We sought the thickness of a film with (11-20) faces at which the ionisation energy of GaAs (wurtzite) reached 5.108 eV to within 0.020 eV, using PBEsol calculations in the unnamed plane-wave code. The search was limited to the settings for which runs were possible, namely 4, 6, 8 and 10 Å.

A first run at 4 Å gave 5.504 eV. With the first run at one end of the range and its value too high, the remaining settings all lay on one side. We ran 6 Å next and obtained 5.337 eV. The change was in the right direction but too small, so we went on to 8 Å, which gave 5.203 eV. The previous step fell short, so 10 Å, further along, came next. It gave 5.114 eV. It was within the tolerance, so the search stopped there.